Finding a match for a given mean nearest-neighbour distance in crystals that contain iron

Search among 13 crystals that contain iron for a mean nearest-neighbour distance of 2.5936 Å, tolerance 0.0200 Å. Method: PET-OMat-S in UPET, one candidate per run.

The table lists the known mean atomic mass of each candidate.

```
candidate,mean atomic mass (u)
MnFe4Ni3Pt2 (P4mm),84
Fe2GeSn (P-6m2),76
TaFeO4 (I-4m2),50
FeNiSi2 (Pmn2_1),43
CrGaFeCo (F-43m),59
FeCo3Si4 (R3),43
Fe2NiPt (P4/mmm),91
Fe2NiIr (P4/mmm),91
Mn2FeSnC (P4/mmm),59
NbFeCo3Cu3 (P-4m2),65
Cr2Fe2Ni (Fmm2),55
FeNiB2 (P2_1/m),34
FeCo5 (P2/m),58
```

For crystals that contain iron, earlier results show a trend: those with a higher mean atomic mass mostly have a larger mean nearest-neighbour distance. The search uses this.

Start: MnFe4Ni3Pt2, with a mean nearest-neighbour distance of 2.5508 Å. The value falls short. A crystal with a higher mean atomic mass should help. Fe2NiPt, at 91 u, gives 2.6005 Å. This is the crystal that was looked for. The search ends after two runs.